The question addressed here is which of 16 crystals of space group R-3c that contain oxygen reaches a mean nearest-neighbour distance of 1.502 Å, allowing a deviation of 0.020 Å. Candidates were calculated singly with PET-OMat-S in UPET 0.3.1. The table below lists the mean atomic mass of each candidate, which is already known.

| candidate | mean atomic mass (u) |
|---|---|
| LiNbO3 | 30 |
| CaSiO3 | 23 |
| AlBO3 | 17 |
| LaCrO3 | 48 |
| Mn2O3 | 32 |
| PrAlO3 | 43 |
| AlGaO3 | 29 |
| MgCO3 | 17 |
| ScAlO3 | 24 |
| NiCO3 | 24 |
| LuBO3 | 47 |
| LaGaO3 | 51 |
| Ru2O3 | 50 |
| FeBO3 | 23 |
| Al2O3 | 20 |
| NdAlO3 | 44 |

Within crystals of space group R-3c that contain oxygen, the mean atomic mass and the mean nearest-neighbour distance have mostly risen together in earlier results, those with a higher mean atomic mass having a larger mean nearest-neighbour distance. The next candidate is chosen accordingly. The value obtained for Mn2O3, the starting candidate, is 2.030 Å. To lower the result, a candidate with a lower mean atomic mass is needed. AlBO3, at 17 u, gives 1.500 Å. This is the crystal that was looked for, and the search concludes after two runs.